We sought the strain along [110] under uniaxial stress at which the band gap of GaIn3P4 (P-43m) reaches 0.573 eV, within 0.004 eV, using PBE calculations in VASP 6.6.1. Runs can be performed at -3, -2, -1 and 0 %, and at no other setting.

The initial run at 0 % resulted in 0.619 eV.

The search began at an extreme setting. That run gave a value above the target. All remaining candidates therefore lie on one side. The next run, at -1 %, gives 0.599 eV.

A straight line through the last two runs reaches the target at about -2.3 %. The nearest available setting is -2 %, which gave 0.572 eV.

This meets the tolerance. In total, the search required three runs.